**Screening of crystals that contain aluminium by band gap**

To find a band gap of 0.68 eV within 0.06 eV among 13 crystals that contain aluminium, the candidates are calculated one by one with rev-vdW-DF2 in CP2K 2026.2.

The table below lists each candidate together with its mean atomic mass, which is known beforehand.

| candidate | structure | mean atomic mass (u) |
|---|---|---|
| AlIn2Sb3 | I-4m2 | 103.65 |
| Sc3Al2InN6 | P31m | 32.31 |
| Al3InSb3N | R3m | 71.88 |
| NbAlBi2Cl2 | P2/m | 101.46 |
| AlBCS | P3m1 | 20.47 |
| AlRh | CsCl type | 64.95 |
| BaAl2 | cubic Laves | 63.76 |
| Al2SbP | P-4m2 | 51.67 |
| Sc2AlInN4 | P2/m | 35.97 |
| AlGeTe3 | P-31m | 96.48 |
| Al5InSb6 | P3m1 | 81.69 |
| AlInP2 | R3m | 50.94 |
| Al2GaAs2P | Imm2 | 50.75 |

For crystals that contain aluminium, earlier results indicate that the mean atomic mass and the band gap mostly move in opposite directions: a higher mean atomic mass tends to accompany a smaller value of band gap. The choice of candidates follows this.

1. For Al3InSb3N, the first candidate, the calculation gives 0.00 eV.
2. Too low a value calls for a lower mean atomic mass, so Al2GaAs2P (50.75 u) follows. It gives 1.45 eV.
3. A straight line through the previous two results reaches the target at a mean atomic mass of about 61.97 u. Calculating BaAl2, the closest remaining candidate at 63.76 u, gives 0.00 eV.
4. The last two results, joined by a straight line, point to a mean atomic mass of about 57.66 u. Al2SbP, with 51.67 u, is the closest remaining candidate and gives 0.65 eV.

This crystal matches the target 0.68 eV, so the search stops here after four runs.